**Screening crystals that contain copper by volume per atom**

Question: which of these 8 crystals that contain copper reaches a volume per atom of 22.2 Å³, within 0.3 Å³? We answer it with PBE in GPAW, one candidate per run.

The mean atomic mass of each candidate is already known. It is listed below.

| candidate | structure | mean atomic mass (u) |
|---|---|---|
| CuBi | NiAs type | 136 |
| Co3Cu3Sn2 | R-3m | 76 |
| TiNiCu2 | F-43m | 58 |
| GaCu6Sn | P-3m1 | 71 |
| NiCu | CsCl type | 61 |
| Ga2Cu9Au | P3m1 | 76 |
| In2Cu | I4/mmm | 98 |
| TaCu | R-3m | 122 |

Which candidate comes next? For crystals that contain copper, earlier results help. A higher mean atomic mass there mostly means a larger volume per atom.

First we calculate GaCu6Sn. Its volume per atom is 13.7 Å³. The result is too low. Next comes a crystal with a higher mean atomic mass. We take CuBi (136 u) and get 22.0 Å³. This matches the target of 22.2 Å³. The search ends here.